The share of Sb replaced by N that gives AlSb (zinc blende) a chosen mean nearest-neighbour distance

Runs with PBEsol in VASP determine the share of Sb replaced by N at which AlSb (zinc blende) has a mean nearest-neighbour distance of 2.6497 Å, within 0.0400 Å. Only the settings 0, 33.3, 66.7 and 100 % are available for this search.

The initial setting is 33.3 %, and the result is 2.1672 Å. The result lies below the target. A second run at 66.7 % shows the direction and gives 2.0483 Å. That step led away from the target, so the search turns to 0 % and obtains 2.6712 Å. This meets the target of 2.6497 Å within the tolerance, so no further run follows. Interpolation between the runs places exactly 2.6497 Å at about 1.4 %.